### Searching crystals that contain germanium for a wanted formation energy

The task: among 13 crystals that contain germanium, find a crystal with a formation energy of 0.353 eV/atom, within 0.020 eV/atom. SIESTA 5.4.2 with PBEsol calculates one candidate after another.

The table below lists the volume per atom of every candidate, taken from earlier calculations.

| candidate | volume per atom (Å³) |
|---|---|
| BeGeSb2 (R3m) | 25.143 |
| Ge2SeS (R-3m) | 20.886 |
| NiPdGe2 (Pmn2_1) | 14.725 |
| NiPdSiGe (Pmn2_1) | 13.998 |
| BeGeBi2 (R3m) | 27.850 |
| BeGeP2 (R3m) | 17.359 |
| LaPd2Ge3 (P6/mmm) | 18.770 |
| Mn6ZnGeC2 (P4/mmm) | 10.742 |
| BeGeAs2 (R3m) | 19.760 |
| SiGeSn (Imm2) | 25.741 |
| Ge3SnSe4 (C2/m) | 23.366 |
| MgGeP2 (I-42d) | 22.415 |
| Ga4GeSb2Se (I-42m) | 26.701 |

The choice follows a trend from earlier results for crystals that contain germanium: those with a larger volume per atom mostly have a higher formation energy.

We begin with BeGeP2 and obtain −0.180 eV/atom. Since the value is too low, we choose BeGeBi2, with a larger volume per atom of 27.850 Å³. The calculation gives 0.339 eV/atom. That matches the target of 0.353 eV/atom, and the search stops after two runs.